We have 12 crystals of space group C2/m and want the one whose density is 4.83 g/cm³, give or take 0.30 g/cm³. Using PBEsol in Quantum ESPRESSO, we compute the density candidate by candidate.

Here are the candidates with their known mean atomic mass:

```
candidate  mean atomic mass (u)
Ti2CuMo9                   85.2
Fe2Co5                     58.1
Hf2TiWC4                   79.6
Hf4TiN5                    83.2
ZrHfC2                     73.4
Co3RuSi8                   41.9
Ti2NbW3C6                  67.7
Ta2Nb5N7                   66.0
Mg2CdC3N6                  23.4
TiIr3O8                    62.7
AgIrRu2                   125.6
Sc3GaN4                    32.6
```

Among crystals of space group C2/m, a higher mean atomic mass mostly goes with a higher density, according to earlier results. That helps us pick the next candidate.

1. The first candidate, Ti2CuMo9, comes out at 9.44 g/cm³.
2. That is too high, so next we take a crystal with a lower mean atomic mass: Co3RuSi8, whose mean atomic mass is 41.9 u. It gives 5.33 g/cm³.
3. A linear estimate from the last two results points to a mean atomic mass of roughly 36.6 u. The closest remaining candidate is Sc3GaN4, at 32.6 u, which gives 5.03 g/cm³.

This crystal meets the target, and we stop after three runs.